We search among 10 crystals with the rock-salt structure that contain tellurium for one with a Debye temperature of 165 K. A difference of 3 K is allowed. Each candidate is calculated in turn with PET-OMAD-S in UPET 0.3.1. For each candidate we already know the mean atomic mass:

\begin{tabular}{lr}
\hline
candidate & mean atomic mass (u) \\
\hline
MgTe & 76.0 \\
SrTe & 107.6 \\
CaTe & 83.8 \\
InTe & 121.2 \\
GeTe & 100.1 \\
CdTe & 120.0 \\
BaTe & 132.5 \\
SnTe & 123.2 \\
ZnTe & 96.5 \\
HgTe & 164.1 \\
\hline
\end{tabular}

Among crystals with the rock-salt structure that contain tellurium, a higher mean atomic mass mostly goes with a lower Debye temperature. Earlier results show this. It guides our choice.

The first candidate is SrTe. Its Debye temperature comes out as 203 K. This lies above the target. So we move to a higher mean atomic mass. BaTe has 132.5 u and gives 165 K. So this is the crystal we were looking for.